### Finding the biaxial strain in the (0001) plane at which WMoN2 (P-6m2) reached a chosen density

Our goal was a density of 11.783 g/cm³, within 0.030 g/cm³, for WMoN2 (P-6m2). The question was which biaxial strain in the (0001) plane gave this, and we found out by calculation with BLYP in Quantum ESPRESSO 7.5. We restricted ourselves to -2, -1, 0, +1 and +2 %, because no calculations could be carried out at any other setting.

The first run, at 0 %, gave 11.928 g/cm³. At this point the value was too high. We knew that stretching a crystal usually lowers its density, so we chose +1 % as the next setting, on the side that this pointed to. It gave 11.774 g/cm³.

That result fell within the tolerance of the target, and we ended the search after two runs. Interpolating between the runs, we estimated that exactly 11.783 g/cm³ would be reached at about +0.94 %.